Which of the crystals with the zinc-blende structure has the wanted density

Here we look for a crystal among 12 crystals with the zinc-blende structure with a density of 5.4 g/cm³, within 0.2 g/cm³, calculating the density with PBE in VASP 6.6.1 candidate by candidate. Below is the mean atomic mass of each candidate, known beforehand.

| candidate | mean atomic mass (u) |
|---|---|
| BiAs | 141.95 |
| ZnS | 48.72 |
| HgTe | 164.09 |
| BeS | 20.54 |
| MoSn | 107.33 |
| GeS | 52.34 |
| LiCl | 21.20 |
| PbSe | 143.09 |
| MgF | 21.65 |
| LaSb | 130.34 |
| BP | 20.89 |
| CdCl | 73.93 |

For crystals with the zinc-blende structure, earlier results point to a simple pattern: the mean atomic mass and the density tend to rise together. A higher mean atomic mass mostly means a higher density, and the choice follows from that. The first candidate is LaSb, and its density comes out as 4.5 g/cm³. Too low. Moving to a higher mean atomic mass, the next choice is HgTe (164.09 u), which yields 7.4 g/cm³. A linear estimate from the last two results points to a mean atomic mass of about 140.81 u. BiAs, at 141.95 u, is the nearest of those left, and its result is 6.3 g/cm³. Here the search comes to an end. Going by the rule that guided it and the results in hand, the crystal being sought would have a mean atomic mass between 130.34 u and 141.95 u. None of the candidates still untried falls there. For reference, the closest result was 6.3 g/cm³, obtained for BiAs.